Finding the thickness of a film with (110) faces that gives Si2N2O (Cmc2_1) a wanted mean nearest-neighbour distance

The question here is which thickness of a film with (110) faces gives Si2N2O (Cmc2_1) a mean nearest-neighbour distance of 1.6601 Å, within 0.0010 Å. We calculate the mean nearest-neighbour distance with PET-OMat-S, using UPET. The calculations are possible at 4.7, 9.4, 14.2 and 18.9 Å and at no other setting.

The search starts at 18.9 Å, where the result is 1.6688 Å. I start at one end of the range, and the result is too high. This leaves settings on one side only. With 14.2 Å, the value becomes 1.6661 Å. The last step goes in the right direction but not far enough, so we move on to 9.4 Å. This gives 1.6608 Å. This lies within the tolerance of the target, so the search ends after three runs.

The following table summarises each run of this search in the order it takes place.

```
thickness (Å)  mean nearest-neighbour distance (Å)
18.9                                        1.6688
14.2                                        1.6661
9.4                                         1.6608
```